Finding a crystal with a set transverse speed of sound among crystals of four elements

I search 11 crystals of four elements for a transverse speed of sound of 2.6 km/s ± 0.1 km/s, calculating one candidate after another with PET-MAD-S 1.6 in UPET 0.3.1.

The table below lists the volume per atom of every candidate, taken from earlier calculations.

| candidate | volume per atom (Å³) |
|---|---|
| ZnAlInS4 (R3m) | 20.43 |
| Cd6TeSe3S2 (P3m1) | 28.57 |
| Zn2GeSnAs4 (I-4) | 23.93 |
| Na2SrPbS4 (I-42m) | 26.14 |
| ZnCdSi2As4 (I-4) | 22.73 |
| Al2BAsP2 (P3m1) | 18.32 |
| NbInSi2O8 (I-4m2) | 10.63 |
| InCuSeS (P-4) | 22.82 |
| K2TaSbO6 (P4/mmm) | 12.63 |
| Ga2Cu2Te3S (C2) | 24.96 |
| In4SbAs2P (P3m1) | 29.22 |

Among crystals of four elements, a larger volume per atom has mostly gone with a lower transverse speed of sound in earlier results. This guides which candidate I try next.

My first run is for Ga2Cu2Te3S. The transverse speed of sound is 2.2 km/s. Too low. I pick ZnCdSi2As4, with a smaller volume per atom of 22.73 Å³, and get 2.8 km/s. The linear estimate from the last two runs is a volume per atom near 23.47 Å³. The closest remaining candidate is Zn2GeSnAs4, at 23.93 Å³. It gives 2.6 km/s. The search ends with Zn2GeSnAs4, at 2.6 km/s, after three runs.